**A worked example: biaxial strain in the (010) plane and the in-plane stress of MgPdTe4 (P2_1/c)**

Our question: at what biaxial strain in the (010) plane does the in-plane stress of MgPdTe4 (P2_1/c) reach 0.590 GPa, within 0.070 GPa? We answer it with PET-MAD-S 1.6 calculations in UPET. Runs are possible at -1, -0.5, +0.5 and +1 %, and at no other setting.

Our starting point is +1 %. There the value is 0.708 GPa. Physics tells us that more stretching needs more tensile stress. The value is too high, so we step to -0.5 %. The result is -0.320 GPa. The runs at -0.5 % and +1 % sit on either side of the target. A setting between them is next: +0.5 %. It gives 0.370 GPa. Here we must stop. The results for +0.5 % and +1 % bracket the target of 0.590 GPa. Yet both miss the tolerance, and there is no setting between them. We report +1 % as the closest, with 0.708 GPa. Linear interpolation puts the target near +0.83 %.

The runs above are summarised below. Read the table from top to bottom to follow the order of work.

| strain (%) | in-plane stress (GPa) |
|---|---|
| 1 | 0.708 |
| -0.5 | -0.320 |
| 0.5 | 0.370 |